Calculations with PET-MAD-S 1.6+D3(BJ) in UPET were used to establish the strain along [100] under uniaxial stress at which SiGeN2O (Cc) attained a volume per atom of 12.805 Å³, with a tolerance of 0.020 Å³. The grid of settings comprised -2, -1, 0, +1 and +2 % only.

The first run, at 0 %, gave 12.637 Å³. The value obtained so far was too low. Since stretching a crystal usually gives it more volume, the next run used +1 %, which gave 12.723 Å³. According to a linear estimate based on the last two runs, the target lay at about +2.0 %. The next run was therefore made at +2 %, giving 12.805 Å³. This agreed with the target of 12.805 Å³ within the tolerance, and no more runs were needed after three runs.